**Al2GaInO6 (R3): reaching a set volume per atom by adjusting pressure**

The aim of this search is the pressure that brings the volume per atom of Al2GaInO6 (R3) to 9.721 Å³ within 0.010 Å³. All runs use PBEsol in VASP. My runs are restricted to 0, 2, 4 and 6 GPa.

I started at 0 GPa, which gives 9.813 Å³. The value so far was too high. Since pressure lowers the volume per atom, I moved to 2 GPa, on the side this points to, and obtained 9.722 Å³. With that, the target of 9.721 Å³ is met within the tolerance, after two runs in total.